## Selecting among crystals that contain sodium by formation energy

We look among 11 crystals that contain sodium for one with a formation energy of -2.425 eV/atom, to within 0.100 eV/atom. Each candidate is calculated separately with PBEsol in VASP.

Earlier calculations give the following values of mean nearest-neighbour distance for the candidates:

```
candidate	mean nearest-neighbour distance (Å)
NaSn2BiO6 (P4/mmm)	2.17
NaPb (P4/mmm)	3.33
K2Na3CuSb2 (R3m)	2.98
NaSrCO3F (P-6m2)	1.81
NaCaSb (P4/nmm)	3.09
Na3LiBr4 (P-43m)	2.65
Na6SeC (R-3m)	2.65
NaCa (P4/mmm)	3.75
Na2CdSnSe4 (C2/m)	2.78
NaCu4Se3 (P4/mmm)	2.52
NaLiTa2Ge2O10 (C2)	1.85
```

In earlier results for crystals that contain sodium, candidates with a larger mean nearest-neighbour distance mostly showed a higher formation energy. That trend guides the selection here.

Run 1: NaCaSb, giving -0.666 eV/atom.

That is above the target, so the next candidate should have a smaller mean nearest-neighbour distance: NaSrCO3F, whose mean nearest-neighbour distance is 1.81 Å. It gives -2.384 eV/atom.

This crystal falls within the tolerance of the target, so the search ends with it.